The task is to find, among 9 crystals that contain lithium, one with a mean nearest-neighbour distance of 2.538 Å, to within 0.030 Å. Each candidate needs its own r2SCAN calculation in VASP. Here is the known mean atomic mass of each candidate.

\begin{tabular}{lrr}
\hline
candidate & structure & mean atomic mass (u) \\
\hline
LiGaTe2 & I-42d & 83 \\
Li4NF & R-3m & 10 \\
LiScRu2O6 & I-42m & 35 \\
LiInO & P4/mmm & 46 \\
LiCuH2 & P4/mmm & 18 \\
LiAlAg2 & Pm-3m & 62 \\
Li3NbO4 & I-43m & 22 \\
Li2HCl & R-3m & 13 \\
LiNi3Cu3Ge & Amm2 & 56 \\
\hline
\end{tabular}

The choice follows a trend from earlier results for crystals that contain lithium. Where the mean atomic mass is higher, the mean nearest-neighbour distance is mostly larger as well.

For LiCuH2, the first candidate, you obtain 1.810 Å.

Too low, so you choose LiAlAg2, whose mean atomic mass is higher at 62 u. The calculation gives 2.709 Å.

Joining the last two results by a straight line, you expect the target at a mean atomic mass of about 54 u. You pick LiNi3Cu3Ge, at 56 u, and get 2.482 Å.

None of the untried candidates has a mean atomic mass between 56 u and 62 u, the range that the results and the search rule point to. The search therefore ends without a match after three runs. The closest value comes from LiNi3Cu3Ge: 2.482 Å.